## Share of Co replaced by In and the mean nearest-neighbour distance of LiCoO2 (R-3m)

The aim of this series of runs is to find the share of Co replaced by In at which the mean nearest-neighbour distance of LiCoO2 (R-3m) reaches 1.9483 Å, within 0.0050 Å. Each run is a PBEsol calculation in the unnamed code. Runs can be carried out at 0, 33.3, 66.7 and 100 % and at no other settings.

The search begins at 33.3 %, where the result is 1.9650 Å. The result is too high, but one run cannot show which way the setting should change, so the next calculation is done at 66.7 %. It gives 2.0086 Å.

That step moved away from the target. The search therefore turns to the other side, and the run at 0 % yields 1.9515 Å. This meets the target of 1.9483 Å within the tolerance, and the search stopped after three runs in total.